Calculations with PBEsol in VASP 6.6.1 are carried out at several values of the share of As replaced by P until the longitudinal speed of sound of InAs (zinc blende) lies within 0.04 km/s of 4.58 km/s. Results can be obtained at 0, 25, 50, 75 and 100 % and at no other setting.

At 50 %, the starting point, the result is 4.33 km/s. This is too low, and a single run cannot show which way to move, so a second run is made at 75 %. It gives 4.58 km/s. This falls within the tolerance of the target, so the search ends.